Which of 10 crystals that contain magnesium has a maximum zone-centre phonon frequency without LO shift of 225.78 cm⁻¹, within 10.00 cm⁻¹? The maximum zone-centre phonon frequency without LO shift is calculated with SevenNet-0 in SevenNet 0.13.0, one candidate at a time. Earlier calculations provide the bulk modulus of every candidate, listed below.

```
candidate           structure  bulk modulus (GPa)
Mg2Zn3Se2S3               R3m                59.1
MgZnSnO4                 Imma               134.4
MgSiO3                   Imm2               159.6
MgSn4Se2S3                 Cm                44.6
Mg6ZnSe7                 R-3m                67.9
Mg3Ni4Si3                  Pm               106.6
MgTaO3       cubic perovskite               198.1
MgZn3Se4                 P3m1                53.6
MgCd4Se2S3                 Cm                64.3
MgZnCd3Te5                R3m                35.9
```

In earlier results for crystals that contain magnesium, the maximum zone-centre phonon frequency without LO shift is mostly higher where the bulk modulus is higher. Candidates are chosen accordingly.

For Mg3Ni4Si3, the first candidate, the maximum zone-centre phonon frequency without LO shift is 398.65 cm⁻¹. Too high. Next is Mg2Zn3Se2S3, whose bulk modulus is lower at 59.1 GPa, giving 310.98 cm⁻¹. To bring the value down, MgSn4Se2S3 with a lower bulk modulus (44.6 GPa) is calculated next: 228.11 cm⁻¹. With the result inside the tolerance of the target, this crystal is the one sought. The search took three runs.